# A survey of crystals of space group P4mm for a prescribed formation energy

The aim here is to identify, among 10 crystals of space group P4mm, a crystal whose formation energy equals -2.220 eV/atom within 0.100 eV/atom. Candidates are calculated one after another with LDA in SIESTA 5.4.2. The candidates, together with their mean nearest-neighbour distances from earlier calculations, are listed below.

| candidate | mean nearest-neighbour distance (Å) |
|---|---|
| CaTaNO2 | 2.0194 |
| MoSiGe | 2.6022 |
| Mg4Te2SeS | 2.6471 |
| Li2Be2GeS | 2.3569 |
| Ge4SnTe4Se | 2.8416 |
| MgTiO3 | 1.8746 |
| Li2Be2CS | 2.0533 |
| CoPdSiGe | 2.3608 |
| WSiGe | 2.6073 |
| Li2Be2SiS | 2.3462 |

Previous results for crystals of space group P4mm indicate that the formation energy is mostly higher where the mean nearest-neighbour distance is larger. This relation informs the selection.

For Li2Be2GeS, the first candidate, the calculation yields -0.494 eV/atom. The result lies above the target. A candidate with a smaller mean nearest-neighbour distance is therefore selected, namely MgTiO3, at 1.8746 Å, and its calculation yields -3.166 eV/atom. A straight line through the last two results places the target at a mean nearest-neighbour distance of about 2.0454 Å. Of the remaining candidates, Li2Be2CS comes closest, with 2.0533 Å, and gives -0.514 eV/atom. Drawing a straight line through the two most recent results, the target corresponds to a mean nearest-neighbour distance of approximately 1.9383 Å. The closest remaining candidate is CaTaNO2, at 2.0194 Å, which gives -2.842 eV/atom. On the basis of the results obtained so far and the criterion that guided the search, the desired crystal would be expected to have a mean nearest-neighbour distance between 2.0194 Å and 2.0533 Å. None of the remaining candidates falls within this interval, and the search therefore ends without a match. The closest result was that of CaTaNO2, at -2.842 eV/atom.